Here we're looking for the strain along [11-20] under uniaxial stress that gives SiGeSn2 (R3m) a volume per atom of 28.008 Å³, within 0.020 Å³. The calculations are done with PET-MAD-S 1.6 in UPET. We can only run it at -1.2, 0, +1.2 and +2.4 %, so those are the settings to pick from.

At +2.4 %, the result is 28.468 Å³. The value so far is too high, and we know that stretching a crystal usually gives it more volume. That points us to 0 %, which gives 28.179 Å³. A straight line through the last two runs hits the target at about −1.4 %. The nearest setting we can use is −1.2 %, which gives 28.017 Å³. This is close enough to 28.008 Å³, within the tolerance, so the search is done after three runs.